# A target maximum zone-centre phonon frequency without LO shift among crystals that contain aluminium

Target: a maximum zone-centre phonon frequency without LO shift of 729.8 cm⁻¹, within 6.0 cm⁻¹. Candidates: 9 crystals that contain aluminium. Each is calculated in turn with PBEsol, using the unnamed plane-wave code. The volume per atom of each candidate is known from earlier calculations and listed below.

\begin{tabular}{lrr}
\hline
candidate & structure & volume per atom (Å³) \\
\hline
AlGa3In2Sb6 & P3m1 & 30.67 \\
TaAlCN & P3m1 & 12.40 \\
AlGa2In2As5 & R3m & 24.86 \\
Al3GaInP5 & R3m & 21.33 \\
NaAlTe2 & I-42d & 32.99 \\
GaAlSb2 & Pmn2\_1 & 28.83 \\
TiTaVAl5 & P4/mmm & 15.33 \\
Al4CuRh5 & P4/mmm & 13.00 \\
AlP & zinc blende & 20.46 \\
\hline
\end{tabular}

Guide: among crystals that contain aluminium, earlier results link a larger volume per atom with a lower maximum zone-centre phonon frequency without LO shift in most cases. Starting with GaAlSb2, the calculation gives 312.5 cm⁻¹. Too low, so next a crystal with a smaller volume per atom: TaAlCN, at 12.40 Å³. It gives 729.8 cm⁻¹. That is the crystal we were looking for, found after two runs.